This section searches 15 crystals that contain strontium for one whose volume per atom equals 22.19 Å³, allowing a deviation of 0.80 Å³. Each candidate is calculated separately in GPAW 26.7.0 with PBEsol+D3(BJ). Values of the mean atomic mass, available beforehand for every candidate, are collected in the table below.

```
candidate,mean atomic mass (u)
SrLiO2 (P4/mmm),31.6
Sr4Te3S (Pm-3m),95.7
SrAgO2 (P4/mmm),56.9
SrCuO2 (P4/mmm),45.8
SrMg2CO (P3m1),32.8
SrS (rock salt),59.8
SrO (rock salt),51.8
SrCaAsI (Pmm2),82.4
Sr2TeS (P4/mmm),83.7
BaSr2Hg3 (P-3m1),152.4
SrN2 (I4/mmm),38.5
SrCaAsCl (Pmmm),59.5
Sr4TeS3 (Pm-3m),71.8
SrGa2 (P6/mmm),75.7
SrAl2GaSi (P-3m1),47.9
```

Among crystals that contain strontium, a higher mean atomic mass has generally been found to accompany a larger volume per atom in earlier results. The selection of candidates is guided accordingly.

As the first candidate, SrCaAsCl is calculated, yielding a volume per atom of 26.31 Å³.

This value is too high, so a crystal with a lower mean atomic mass is considered next: SrAl2GaSi, whose mean atomic mass is 47.9 u. It gives 22.09 Å³.

The target is met by SrAl2GaSi, at 22.09 Å³, after two runs in total.